## A crystal with a chosen Young's modulus among crystals that contain gallium

To find, among 11 crystals that contain gallium, the one with a Young's modulus of 80 GPa, within 5 GPa, I calculated the candidates one by one using SevenNet-0 in SevenNet 0.13.0.

The table below lists the mean nearest-neighbour distance of each candidate, taken from earlier calculations.

| candidate | structure | mean nearest-neighbour distance (Å) |
|---|---|---|
| Ga5Sb2As2P | R3m | 2.502 |
| ZnCrGaFe | P4mm | 2.527 |
| AlGaIn2Se6 | P-6m2 | 2.601 |
| Li2AlGaO4 | C2/m | 1.996 |
| ZrTa2Ga9 | C2/m | 2.703 |
| GaFe2Sb | P2_1 | 2.473 |
| GaAs | rock salt | 2.679 |
| Mn4AlGaB4 | C2/m | 2.005 |
| Al2Ga3InAs4N2 | Cm | 2.165 |
| Al10GaInP6N6 | P1 | 2.068 |
| Lu3ScAl2Ga2O12 | R3 | 1.972 |

Earlier results for crystals that contain gallium show that those with a larger mean nearest-neighbour distance mostly have a lower Young's modulus, and I used this to guide the choice.

For Li2AlGaO4, the first one I calculated, the result was 177 GPa. Being too high, the result pointed to a crystal with a larger mean nearest-neighbour distance. That was GaFe2Sb, at 2.473 Å, with a result of 78 GPa. That matches 80 GPa, so this crystal is the one the search was after.